**The search for a given effective hole mass among crystals of four elements**

Among 9 crystals of four elements, one with an effective hole mass of 0.47 mₑ within 0.05 mₑ is sought. Candidates are calculated one after the other with LDA using VASP. Structural relaxation had been carried out beforehand with PBEsol, and the resulting structures were used without further change. Earlier calculations provide the band gap for every candidate. These values are collected below.

```
candidate	structure	band gap (eV)
MgAl2Se2S2	I4_1md	1.67
AlGaInP3	C222	1.36
Zn5CdTe5Se	P3m1	0.31
KLaZr2O6	Amm2	3.17
NaIBr2O2	Cmcm	1.93
Cs2Pb2BrCl5	I4/mmm	1.57
ScGaInN3	P3m1	1.48
LaLuSc2O6	R32	3.69
Tl2BiAsCl8	Immm	1.09
```

Earlier results for crystals of four elements show that those with a larger band gap mostly also have a larger effective hole mass. This tendency guides the choice of candidates here.

The first candidate is KLaZr2O6, with an effective hole mass of 1.37 mₑ.

The result is above the target, which points to a crystal with a smaller band gap. For Cs2Pb2BrCl5, with a band gap of 1.57 eV, the value obtained is 0.16 mₑ.

The straight line defined by the last two results reaches the target at a band gap of approximately 1.98 eV. The next calculation is therefore made for NaIBr2O2, whose band gap of 1.93 eV is closest, and gives 1.83 mₑ.

A straight line through the last two results places the target at a band gap of about 1.64 eV. Of the remaining candidates, MgAl2Se2S2 comes nearest, with 1.67 eV, and it gives 0.47 mₑ.

This crystal is therefore the one that was sought, and the search ends after four runs.